### Among crystals that contain tungsten, one with the right formation energy

Among 9 crystals that contain tungsten, we look for one whose formation energy is -2.110 eV/atom, give or take 0.080 eV/atom, using PBEsol in VASP to calculate one candidate after another. The following table lists the mean nearest-neighbour distance of the candidates, known from earlier calculations.

| candidate | mean nearest-neighbour distance (Å) |
|---|---|
| InWO3 (cubic perovskite) | 2.15 |
| Zr3WSi2 (Fmm2) | 2.67 |
| TaNb2W3 (C2/m) | 2.74 |
| Rb2HgWF6 (Fm-3m) | 2.35 |
| TaNbW2 (P2/m) | 2.77 |
| CrW2CO2 (Amm2) | 2.15 |
| AlCuW2O8 (P2) | 1.88 |
| Hf3Al2W3C4 (P3m1) | 2.29 |
| TiWN2 (P-3m1) | 2.14 |

A pattern from earlier results for crystals that contain tungsten helps here: those whose mean nearest-neighbour distance is larger mostly have a formation energy that is higher.

We begin with CrW2CO2. Its formation energy comes out as -0.609 eV/atom. That is too high, so the next candidate should have a smaller mean nearest-neighbour distance: AlCuW2O8, at 1.88 Å. It gives -2.149 eV/atom. This crystal meets the target, and the search stops here.